At which biaxial strain in the (0001) plane does Mg3Pb5SeS7 (R3m) have a band gap of 1.17 eV? Tolerance 0.02 eV. Runs use PBE0 in VASP. Note on geometry. Relaxed earlier with r2SCAN, a different method. We can compute at -0.8, 0, +0.8 and +1.6 % and at no other settings.

Initial setting 0 %. Got 1.01 eV.

Under the target. A second setting is needed, −0.8 %. Result is 0.84 eV.

From a straight line through the last two results: about +0.75 %. Nearest setting, +0.8 %, gives 1.17 eV.

This meets the target of 1.17 eV. Done after three runs.

The runs above, listed in order:

| strain (%) | band gap (eV) |
|---|---|
| 0 | 1.01 |
| −0.8 | 0.84 |
| 0.8 | 1.17 |